A wanted electron affinity among films that contain silicon

One candidate at a time, PBE0@PBE calculations in GPAW 26.7.0 give the electron affinity of 10 films that contain silicon until one reaches 1.9 eV, within 0.1 eV. All crystals were relaxed with PBE first. Candidates and their band gap, from earlier calculations:

```
candidate	crystal structure	film	band gap (eV)
MgSiN2(100)	Pna2_1	5.3 Å	4.2
Si3Ge(11-20)	P3m1	7.8 Å, H-capped	3.0
Y2Si2O7(110)	C2/m	10.8 Å	6.6
SiGe(0001)	R-3m	6.5 Å, H-capped	2.7
ZnSiN2(11-20)	P3m1	9.2 Å	3.2
Si2P2O(010)	Cmc2_1	12.7 Å	2.5
Si5Ge(11-20)	P3m1	7.8 Å, H-capped	2.5
Si2GeN4(010)	P2_1/m	6.0 Å	3.6
LiSi2N3(110)	–	9 Å, Li at the surface	5.7
SiGe6(100)	C2/m	16.3 Å, H-capped	1.9
```

In earlier results on films that contain silicon, band gaps and electron affinities mostly move in opposite directions: a larger band gap, a smaller electron affinity. That guides the choice.

The first candidate is Y2Si2O7(110). Its electron affinity comes out as 1.4 eV. To bring the value up, the next candidate has a smaller band gap: LiSi2N3(110) (5.7 eV). It returns 1.1 eV. The rule of thumb fails for LiSi2N3(110), whose result drifted from the target. More than band gap is at work. To bring the value up, the next candidate has a smaller band gap: MgSiN2(100) (4.2 eV). It returns 1.9 eV. This is the crystal that was looked for.